Which of these 15 crystals that contain magnesium has an electronic permittivity of 7.48, within 0.20? We find out by running r2SCAN in the unnamed code on one candidate at a time.

Earlier calculations already give the band gap of each candidate, so we list them here.

```json
[
  {"candidate": "Mg2SiGeO6 (R3)", "band gap (eV)": 5.64},
  {"candidate": "MgBeC4 (Cmmm)", "band gap (eV)": 2.42},
  {"candidate": "MgCl2 (rutile)", "band gap (eV)": 5.54},
  {"candidate": "Mg3ZnF8 (Immm)", "band gap (eV)": 6.40},
  {"candidate": "MgTe (rock salt)", "band gap (eV)": 0.99},
  {"candidate": "Mg3ZnSiSnO8 (R3m)", "band gap (eV)": 3.02},
  {"candidate": "Mg2ZnHgTeS3 (Cm)", "band gap (eV)": 1.75},
  {"candidate": "MgAlGaSe4 (I-4)", "band gap (eV)": 2.93},
  {"candidate": "NaMgAs (P4/nmm)", "band gap (eV)": 1.70},
  {"candidate": "CaMgCdO3 (C2/m)", "band gap (eV)": 2.20},
  {"candidate": "MgTa2O6 (C2/m)", "band gap (eV)": 5.02},
  {"candidate": "MgGa2TeSe3 (P1)", "band gap (eV)": 2.19},
  {"candidate": "MgV2O6 (C2/m)", "band gap (eV)": 2.95},
  {"candidate": "Mg3ZnTe2Se2 (C2)", "band gap (eV)": 2.64},
  {"candidate": "Mg4TeSe3 (Pm-3m)", "band gap (eV)": 1.85}
]
```

Earlier results for crystals that contain magnesium show that those with a larger band gap mostly have a lower electronic permittivity. We use that to pick which candidate to try.

1. Our first calculation, for MgCl2, gives an electronic permittivity of 2.86.
2. The result is below the target, so we go for a smaller band gap. With MgTe, at 0.99 eV, we get 7.50.

This crystal fits 7.48, and the search ends here after two runs.